# The biaxial strain in the (001) plane required for a prescribed band gap in CaF2 (fluorite)

This search targets a band gap of 6.7 eV (within 0.1 eV) for CaF2 (fluorite) by varying the biaxial strain in the (001) plane. All runs use PBE+D3(BJ) in Quantum ESPRESSO 7.5. All structures were relaxed with PBEsol prior to the calculations reported here. I could only run calculations at 0, +1.5, +3 and +4.5 %, so the answer is restricted to these settings.

I begin at +1.5 %, where I find 7.2 eV.
The value so far exceeds the target. To find the right direction, I make a second run at +3 % and find 6.9 eV.
A straight line through the last two runs reaches the target at about +4.0 %. The nearest available setting is +4.5 %, which gives 6.7 eV.
The result agrees with 6.7 eV within the tolerance, which concluded the search. In total I made three runs.